Among 11 crystals of three elements, we look for one whose band gap is 1.68 eV, give or take 0.20 eV, using revPBE+D3(BJ) in SIESTA to calculate one candidate after another.

Earlier calculations give the formation energy of each candidate, as listed below.

| candidate | formation energy (eV/atom) |
|---|---|
| In3SbP2 (P3m1) | -0.03 |
| CsPbI3 (P4/mbm) | -1.50 |
| RbClO3 (R3m) | -0.77 |
| CsGeI3 (P4/mbm) | -1.35 |
| Mg4As2Te (P-6m2) | -0.31 |
| Ga2SeS (P-3m1) | -0.68 |
| ZnSiN2 (R3m) | -0.66 |
| Na3Ag2F5 (R-3m) | -2.14 |
| In4Sb3P (P-43m) | 0.00 |
| Al2SeS (P-3m1) | -0.79 |
| Na3Li2F5 (R-3m) | -2.97 |

Among crystals of three elements, a higher formation energy has mostly gone with a smaller band gap in earlier results, and the search uses this to pick candidates. Calculated first, In3SbP2 yields a band gap of 0.00 eV. The result is too low. Aiming higher, we pick a candidate with a lower formation energy, namely Ga2SeS with -0.68 eV/atom, and obtain 1.24 eV. A straight line through the last two results puts the target at a formation energy of about -0.91 eV/atom. Of the crystals left, Al2SeS comes nearest, at -0.79 eV/atom, and gives 1.11 eV. Against the rule of thumb, Al2SeS takes us further from the target. The formation energy is evidently not the only thing that counts, and the search continues. Since the result is too low, the search turns to CsPbI3, whose formation energy is lower at -1.50 eV/atom. Its result is 1.51 eV. This is the crystal the search was looking for, found after four runs.